Finding the thickness of a film with (110) faces that gives LiCl (rock salt) a target electron affinity

The question is at which thickness of a film with (110) faces the electron affinity of LiCl (rock salt) reaches 1.745 eV, within 0.010 eV. I answered it with PBEsol calculations in VASP. You can't pick an arbitrary value here. Runs are possible only at 3.6, 7.2, 10.7 and 14.3 Å.

At 14.3 Å the result is 1.485 eV. Too low on the first try, and that try was already at one end of the range. So the remaining candidates all lie on one side, and the next run uses 7.2 Å, giving 1.605 eV.

The last step helped but fell short, so the next run goes further, to 3.6 Å. The result is 1.739 eV. That is within the tolerance, so the search stops here.